Lattice parameter c of Cu5AuSn6 (P-3m1) as a function of pressure

We seek the pressure that brings the lattice parameter c of Cu5AuSn6 (P-3m1) to 15.39 Å, within 0.02 Å, using SevenNet-l3i5 calculations in SevenNet. Given: calculations can be carried out at 0, 2, 4 and 8 GPa and at no intermediate or further setting.

Starting at 0 GPa: 15.52 Å. Result so far: too high. Known relation: pressure usually shortens the lattice parameters. Next setting accordingly: 4 GPa. Value: 15.30 Å. The last two runs, joined by a straight line, put the target near 2.4 GPa. Run at 2 GPa, the closest available: 15.40 Å. The target is 15.39 Å, and this result is within the tolerance. Total: three runs.